Calculations with PBE in VASP 6.6.1 were used to find at which biaxial strain in the (001) plane the density of states near the Fermi level of SrRuO3 (I4/mcm) came to 0.463 states/eV per atom, within 0.004 states/eV per atom. The settings open to the runs were limited to -1, 0, +1 and +2 %.

The search began at +2 %, which gave 0.516 states/eV per atom.

The value from the first run, made at the edge of the available settings, was too high. This left settings on one side only. +1 % came next and gave 0.463 states/eV per atom.

The result matched the target of 0.463 states/eV per atom within the tolerance, and no further runs were made.